**Searching crystals that contain indium for a target band gap**

Which of 14 crystals that contain indium has a band gap of 0.544 eV, within 0.040 eV? The band gap is calculated with WC+SOC in GPAW for one candidate at a time. The crystal structures used in these calculations had previously been relaxed with r2SCAN. The candidates and their known mean atomic mass are listed in the table below.

```
candidate	structure	mean atomic mass (u)
Al3Ga2InAs5P	Cm	61.73
Ga3InP4	Pm-3m	55.99
Al2GaInN4	P3m1	36.82
Al2GaInSb4	P3m1	90.69
In4TeSe2S	Fmm2	97.11
GaInP2	P4/mmm	61.62
Ga5InAs5P	Cm	72.42
Al2GaInP4	P3m1	45.30
AlGa2In3P6	Pm	58.06
InB2SbP2	P3m1	53.36
AlGa4InAs5P	Cm	68.86
GaIn3P4	Pm-3m	67.26
InP	rock salt	72.90
Al5InAs5P	Cm	54.61
```

For crystals that contain indium, earlier results indicate that the mean atomic mass and the band gap mostly move in opposite directions: a higher mean atomic mass tends to accompany a smaller value of band gap. The choice of candidates follows this.

First, Al2GaInP4 is calculated, giving a band gap of 1.020 eV. To bring the value down, the next candidate is GaInP2, with a higher mean atomic mass of 61.62 u. Its result is 0.000 eV. A linear estimate from the last two results puts the target near a mean atomic mass of 52.92 u. The nearest remaining candidate is InB2SbP2 (53.36 u), which yields 0.000 eV. No untried candidate has a mean atomic mass between 45.30 u and 53.36 u, which is the range that the guiding rule and the results so far indicate for the wanted crystal. The search therefore stops at this point. Its closest result was the value of 1.020 eV for Al2GaInP4.